Finding a crystal with a chosen ionisation energy among films with (11-20) faces

Calculations with PBEsol in VASP 6.6.1 are used to find which of 10 films with (11-20) faces reaches an ionisation energy of 5.229 eV, within 0.040 eV. We go through the candidates one by one.

Earlier calculations give the band gap of each candidate. The table below lists these values.

| candidate | crystal structure | film | band gap (eV) |
|---|---|---|---|
| GaAl3N4(11-20) | P3m1 | 4.7 Å | 1.80 |
| LiNbO3(11-20) | R-3 | 7.8 Å | 3.72 |
| CdSiTeC(11-20) | P3m1 | 7.7 Å | 0.40 |
| SnPb4TeSe4(11-20) | R3m | 4.3 Å | 1.27 |
| B2PN(11-20) | R3m | 5.8 Å | 1.09 |
| AlBN2(11-20) | R3m | 5.7 Å | 2.64 |
| SiGeSn(11-20) | P3m1 | 4.2 Å, H-capped | 1.81 |
| Tl2BrCl(11-20) | R-3m | 6.8 Å | 1.74 |
| Sn2SeS(11-20) | R-3m | 8.3 Å | 0.73 |
| Ca2IN(11-20) | R-3m | 5.6 Å | 0.64 |

For films with (11-20) faces, earlier results suggest a pattern. Where the band gap is larger, the ionisation energy is mostly higher as well. We let this guide the search.

Our first calculation is for AlBN2(11-20). The ionisation energy is 5.343 eV.

That is too high, so next we pick a crystal with a smaller band gap: GaAl3N4(11-20), at 1.80 eV. It gives 5.461 eV.

This is a setback. GaAl3N4(11-20) lands further from the target, contrary to the rule of thumb, which shows that the band gap is not the only factor. We keep searching. We are above the target, so the next crystal should have a smaller band gap. Tl2BrCl(11-20) fits, with 1.74 eV, and gives 5.208 eV.

The result lies within the tolerance, so we have found the crystal we wanted after three runs.